### Thickness of a film with (010) faces required for a target ionisation energy in Ga3InSb2AsP (Cm)

This search finds the thickness of a film with (010) faces for which Ga3InSb2AsP (Cm) reaches an ionisation energy of 4.99 eV, with a tolerance of 0.01 eV. Runs use r2SCAN in the unnamed code. The calculations used structures previously relaxed with PBEsol. Runs are possible only at 4.2, 6.3, 8.4 and 10.5 Å.

A first calculation at 6.3 Å yields 5.04 eV.

Above target, direction unknown. Next run at 10.5 Å: 4.99 eV. With this result inside the tolerance, the search ends. It took two runs.